# Screening crystals that contain tin for a target bulk modulus

There are 10 crystals that contain tin. We need one with a bulk modulus of 146 GPa within 2 GPa. Each candidate is run separately with PBEsol in VASP 6.6.1. The table lists the mean nearest-neighbour distance for each candidate, from earlier calculations.

```
candidate,mean nearest-neighbour distance (Å)
SnPbSe2 (R-3m),2.9968
Ag5Sn (R32),2.9030
Sn6SeS5 (P-3m1),2.8794
SnN (rock salt),2.4185
SiSn (P-3m1),2.5329
Cs2SnBr5Cl (I4mm),2.8463
Sn4TeSe2S (Pmmm),2.9356
HfSnSe (P4/nmm),2.7761
CdSn2Te2Se (P3m1),3.0017
ZnSnTe2 (P4/mmm),2.9937
```

Earlier results on crystals that contain tin are used here. In that group, the bulk modulus is mostly lower where the mean nearest-neighbour distance is larger.

First candidate: Sn4TeSe2S. Its bulk modulus is 55 GPa. The result is below target. We move to a smaller mean nearest-neighbour distance and pick SnN (2.4185 Å). Result: 146 GPa. This crystal fits the target 146 GPa. The search ends here, after two runs.